Which of 13 crystals that contain arsenic has a Debye temperature of 330 K, within 10 K? To find out, we calculate the Debye temperature of one candidate after another with PET-OMat-S in UPET. Each candidate's mean atomic mass, which is known beforehand, is given below.

| candidate | mean atomic mass (u) |
|---|---|
| B3SbAsP (P3m1) | 43.3 |
| Ba3Cu2As4 (C2/m) | 93.2 |
| MgAs3P (Pc) | 56.0 |
| MgAs2O6 (C2/m) | 30.0 |
| Al3Ga2In3As6P2 (Pm) | 67.3 |
| AlGaIn2Sb3As (Cm) | 95.8 |
| Al4In4AsN7 (P3m1) | 46.3 |
| CdSnAsP (Cc) | 84.3 |
| Al5Sb3AsP (Cm) | 60.6 |
| Al3AsPN (Imm2) | 33.5 |
| Mg3Cu3As4 (P-43m) | 56.3 |
| AlIn2As2P5 (R3m) | 56.1 |
| Hf2Ni8AsP3 (Amm2) | 71.0 |

Since earlier results for crystals that contain arsenic show that a higher mean atomic mass mostly goes with a lower Debye temperature, the mean atomic mass serves as a guide in this search.

For Al4In4AsN7, the first crystal calculated, the result is 441 K.

To bring the value down, we go to a higher mean atomic mass. The candidate Al3Ga2In3As6P2, at 67.3 u, gives 314 K.

Following a straight line through the last two results, the target should lie near a mean atomic mass of 64.7 u. The closest remaining candidate, Al5Sb3AsP at 60.6 u, gives 328 K.

This crystal therefore meets the requirement, which completes the search.